## Biaxial strain in the (0001) plane required for a target density of LiNbS3 (R3c)

Target: a density of 3.413 g/cm³ for LiNbS3 (R3c), within 0.010 g/cm³, set by biaxial strain in the (0001) plane. Runs use PBE in the unnamed code. The accessible settings are limited to -4.5, -3, -1.5 and 0 %.

First run: -3 %, with 3.436 g/cm³.

The current value is too high. It is known that stretching a crystal usually lowers its density, so the search moves to 0 % and obtains 3.310 g/cm³.

The results at -3 % and 0 % bracket the target. A run at -1.5 %, between them, gives 3.373 g/cm³.

No setting meets the tolerance. The target 3.413 g/cm³ lies between the results for -3 % and -1.5 %, but neither is close enough. The nearest is -3 %, with 3.436 g/cm³. Linear interpolation reaches the target at about -2.5 %.

The following table collects each run described, in chronological order.

| strain (%) | density (g/cm³) |
|---|---|
| -3 | 3.436 |
| 0 | 3.310 |
| -1.5 | 3.373 |